Target formation energy for Al3Ga4InAs8 (Pm): search over share of As replaced by Sb

The aim is to find the share of As replaced by Sb at which the formation energy of Al3Ga4InAs8 (Pm) reaches -0.1415 eV/atom, within 0.0100 eV/atom. This is determined by calculations with PBEsol in VASP. Runs can be performed at 0, 12.5, 50, 75 and 100 %, and at no other setting.

Run 1 is made at 12.5 % and gives -0.2839 eV/atom. The result falls short of the target. To establish the direction, a second run is made at 50 %. It gives -0.1882 eV/atom. A linear estimate based on the last two runs points to about 68 %, and the nearest available setting, 75 %, yields -0.1446 eV/atom. This meets the target within the tolerance. In total, three runs were needed.

All runs are collected in the following table in the order of execution.

| share replaced (%) | formation energy (eV/atom) |
|---|---|
| 12.5 | -0.2839 |
| 50 | -0.1882 |
| 75 | -0.1446 |